The task is to find, among 8 crystals that contain sulfur, a crystal with a band gap of 3.110 eV within 0.100 eV. We use PBEsol in VASP and treat the candidates one by one. Earlier calculations give the formation energy of each candidate, as the following table lists.

```json
[
  {"candidate": "Zn3SO2", "structure": "Cmc2_1", "formation energy (eV/atom)": -1.2269},
  {"candidate": "Sn4Se3S5", "structure": "R3m", "formation energy (eV/atom)": -0.3944},
  {"candidate": "Ca2MgSO6", "structure": "Fm-3m", "formation energy (eV/atom)": -2.3274},
  {"candidate": "Ba3PbS4", "structure": "Pm-3m", "formation energy (eV/atom)": -1.6928},
  {"candidate": "TiAgS2", "structure": "C2/m", "formation energy (eV/atom)": -0.9610},
  {"candidate": "LiLaSO", "structure": "P4/nmm", "formation energy (eV/atom)": -2.5418},
  {"candidate": "CdPb2SeS2", "structure": "P-3m1", "formation energy (eV/atom)": -0.5185},
  {"candidate": "CsTe2S6", "structure": "R-3m", "formation energy (eV/atom)": 0.0056}
]
```

The choice of the next candidate follows a trend seen in earlier results for crystals that contain sulfur: a higher formation energy mostly comes with a smaller band gap.

We begin with CdPb2SeS2, which gives 0.512 eV.

Too low a value calls for a lower formation energy. With -2.5418 eV/atom, LiLaSO fits, and its calculation yields 3.072 eV.

The crystal therefore satisfies the condition, and the search stops here.